Target: mean nearest-neighbour distance of Ge2SiN4 (Pm) equal to 1.794 Å (tolerance 0.001 Å). Varied: biaxial strain in the (001) plane. Method: SevenNet-l3i5+D3(BJ), SevenNet. The data set contains runs at 0, +1, +2 and +3 % and at no other settings.

Starting value: 1.788 Å at 0 %. Value so far: too low. Physically, stretching a crystal usually moves its atoms apart. The search therefore moves to +1 %, with the result 1.794 Å. The result matches 1.794 Å within the tolerance. The search ends after two runs.